## Screening crystals that contain oxygen for a target band gap

The study searches 12 crystals that contain oxygen for one with a band gap of 1.6 eV, within 0.2 eV. We compute the band gap for one candidate after another, using PBE0 in VASP. Before these calculations, we relax the crystal structures with PBE. The following table lists the mean atomic mass, known beforehand for every candidate.

| candidate | structure | mean atomic mass (u) |
|---|---|---|
| PbSb2O6 | P-31m | 61 |
| Sr2HfTiO6 | Fm-3m | 50 |
| Rb3K3Ag2O2 | Pmmm | 62 |
| Ba2ZrTiO6 | P4mm | 51 |
| HfSiO4 | P-3m1 | 45 |
| TiSnPb2O6 | R3m | 68 |
| Sr2TiPbO6 | P4mm | 53 |
| MgTi2PbO6 | I4mm | 42 |
| ZrTi2O6 | C222 | 31 |
| Sc2AlCu3O6 | C2/m | 34 |
| LaAl2BiO6 | I-42m | 50 |
| ScPb2BiO6 | P4/mmm | 76 |

The choice follows a trend in earlier results for crystals that contain oxygen: a higher mean atomic mass usually comes with a smaller band gap.

1. The search starts with MgTi2PbO6 and yields 4.4 eV.
2. Since the value lies above the target, we choose a higher mean atomic mass and calculate TiSnPb2O6 (68 u), which gives 4.7 eV.
3. TiSnPb2O6 breaks the rule of thumb, since its result moves away from the target. Other factors besides the mean atomic mass matter, so the search continues. Since the value lies above the target, we choose a higher mean atomic mass and calculate ScPb2BiO6 (76 u), which gives 1.5 eV.

It is the crystal the search is after, so no further candidate is checked.